## Searching among crystals that contain lead for a chosen maximum zone-centre phonon frequency without LO shift

Calculations with PET-OMat-S in UPET are used to identify which of 10 crystals that contain lead reaches a maximum zone-centre phonon frequency without LO shift of 564.6 cm⁻¹, within 20.0 cm⁻¹. The candidates are treated one at a time. As a guide, the following table gives the mean atomic mass of each crystal, already known.

```
candidate          mean atomic mass (u)
VPbAsN (P3m1)                      86.8
Pd5Pb3 (Pbam)                     144.2
Ge3Pb (C2/m)                      106.3
Sn2PbS3 (P-3m1)                    90.1
ZnPb2Te2S (P3m1)                  127.8
Ge2Pb5C3 (R3m)                    121.7
WPb3S6 (Fm-3m)                     99.8
ScVPb2O6 (P4/mmm)                  60.6
AgPbN (P6_3mc)                    109.7
SiPbC2 (P3m1)                      64.8
```

Earlier results for crystals that contain lead show that those with a higher mean atomic mass mostly have a lower maximum zone-centre phonon frequency without LO shift, and this guides the choice among the candidates. Calculated first, Ge2Pb5C3 has a maximum zone-centre phonon frequency without LO shift of 494.9 cm⁻¹. With the value below the target, AgPbN is chosen for its lower mean atomic mass of 109.7 u. Its result is 388.4 cm⁻¹. Despite its mean atomic mass, AgPbN leaves the value further from the target than before. The guide is imperfect, and the search goes on from here. Since the value is too low, the next candidate should have a lower mean atomic mass. VPbAsN, with 86.8 u, gives 553.0 cm⁻¹. This crystal is therefore the one sought, and the search ends here.